For Mg5HgSe2S4 (P3m1), we search for the biaxial strain in the (11-20) plane that gives an extinction coefficient at 193 nm of 0.783, within 0.004, using MGGAC as implemented in VASP. The calculations start from structures relaxed with HSE06. We compute this quantity only at -4.5, -3, -1.5 and 0 %.

At 0 %, the calculation yields 0.868. Because the first run sits at an extreme setting and its value exceeds the target, every remaining candidate lies on one side. The next run uses -1.5 % and yields 0.826. A linear estimate from the last two runs puts the target near -3.0 %, so we run at -3 %, the closest available setting, and obtain 0.790. We continue in the same direction to -4.5 %, because the last step did not go far enough, and obtain 0.771. The results for -4.5 % and -3 % enclose the target of 0.783, but the available settings do not allow a closer approach. The nearest result comes from -3 % and equals 0.790. Linear interpolation gives an estimate of about -3.6 % for the target.